Problem: find a crystal among 11 crystals of space group P3m1 with a minimum direct gap of 1.35 eV, within 0.09 eV. Method: calculate the minimum direct gap with PW91 in GPAW, candidate by candidate. All crystal structures had first been relaxed with r2SCAN, and the calculations start from these.

Each candidate's mean atomic mass is already available, as the table shows.

```
candidate   mean atomic mass (u)
HfSiC2                        58
GeSn2Te2Se                   107
Al2Ga3BN6                     30
ZrSiC2                        36
SrGaGeH                       58
MgZnCd4S6                     61
Al2In3BN6                     41
B3SbAs2                       51
Sc3Al2BN6                     24
ZnSiN2                        30
BaGaGeH                       70
```

Among crystals of space group P3m1, a higher mean atomic mass mostly goes with a smaller minimum direct gap, according to earlier results. We use this to choose the next candidate.

First, GeSn2Te2Se is calculated. The result is 0.43 eV. Since the value is too low, we choose MgZnCd4S6, whose mean atomic mass is lower, at 61 u. Its result is 1.37 eV. So MgZnCd4S6 is the crystal we were looking for. Its value of 1.37 eV meets the target after two runs.